**Dependence of the volume per atom of In3Cu5O4 (Pm) on pressure**

For In3Cu5O4 (Pm), the pressure was sought at which the volume per atom equalled 14.51 Å³ to within 0.10 Å³. The volume per atom was calculated with PBEsol using VASP 6.6.1. Runs were possible only at the following settings: 0, 2, 4, 6 and 8 GPa.

A first calculation was carried out at 4 GPa and gave 14.02 Å³. The current value was too low, and because pressure lowers the volume per atom, the search turned to the side this implied. At 0 GPa the result was 15.23 Å³. The last two results, joined by a straight line, pointed to roughly 2.4 GPa. Since 2 GPa was the nearest available setting, the run was made there, giving 14.51 Å³. The value was within the tolerance, so the search concluded after three runs.